### Searching among films with (11-20) faces that contain oxygen for a chosen electron affinity

Calculations with PBEsol in GPAW are made one candidate at a time, to find which of 10 films with (11-20) faces that contain oxygen has an electron affinity of 4.19 eV, within 0.10 eV.

Earlier calculations already give the band gap of each candidate, as the table shows.

<table>
<tr><th>candidate</th><th>crystal structure</th><th>film</th><th>band gap (eV)</th></tr>
<tr><td>NaLaO2(11-20)</td><td>R-3m</td><td>7.3 Å</td><td>2.48</td></tr>
<tr><td>HfTeO(11-20)</td><td>P3m1</td><td>7.1 Å</td><td>1.48</td></tr>
<tr><td>ZnSiO3(11-20)</td><td>R3m</td><td>9.4 Å</td><td>2.64</td></tr>
<tr><td>NbCuO3(11-20)</td><td>R-3c</td><td>5.1 Å</td><td>1.67</td></tr>
<tr><td>AlInO3(11-20)</td><td>R3c</td><td>5.2 Å</td><td>1.65</td></tr>
<tr><td>BaMgC2O6(11-20)</td><td>R-3m</td><td>5.0 Å</td><td>4.05</td></tr>
<tr><td>MgTiO3(11-20)</td><td>R-3</td><td>5.1 Å</td><td>3.24</td></tr>
<tr><td>Na2TaNbO6(11-20)</td><td>R-3</td><td>5.5 Å</td><td>3.44</td></tr>
<tr><td>Zn3CdO4(11-20)</td><td>P3m1</td><td>8.2 Å</td><td>0.95</td></tr>
<tr><td>Y2O3(11-20)</td><td>P-3m1</td><td>5.5 Å</td><td>2.21</td></tr>
</table>

Earlier results for films with (11-20) faces that contain oxygen show that those with a larger band gap mostly have a smaller electron affinity, which helps guide the choice. Starting with ZnSiO3(11-20), the calculation gives 4.08 eV. Since the value is below the target, NaLaO2(11-20) follows, its band gap of 2.48 eV being smaller. It returns 1.25 eV. With NaLaO2(11-20), the value drifts away from the target despite the rule of thumb. So band gap is only part of the picture, and the search carries on. To bring the value up, a crystal with a smaller band gap is chosen: Zn3CdO4(11-20), at 0.95 eV. It gives 4.97 eV. A straight line through the last two results puts the target at a band gap of about 1.27 eV. Of the candidates left, HfTeO(11-20) comes nearest (1.48 eV), and it gives 4.22 eV. This crystal fits, and the search ends here.